## Finding the biaxial strain in the (001) plane that gives Ge2SiN4 (Imma) the wanted minimum direct gap

At which biaxial strain in the (001) plane does Ge2SiN4 (Imma) have a minimum direct gap of 2.344 eV? We accept a deviation of 0.004 eV. The calculations use PBE in GPAW. Pick the setting from this list: -3, -2, -1 and 0 %. Other values cannot be run.

First we calculate at 0 %. This gives 2.320 eV.

The first run used the setting at one end of the range, and its value is too low. Only settings on one side are left. The next run uses -2 %. It gives 2.375 eV.

From the last two runs, a straight line points to about -0.9 %. We use -1 %, the nearest available setting. The result is 2.346 eV.

This is within the tolerance, so the search ends.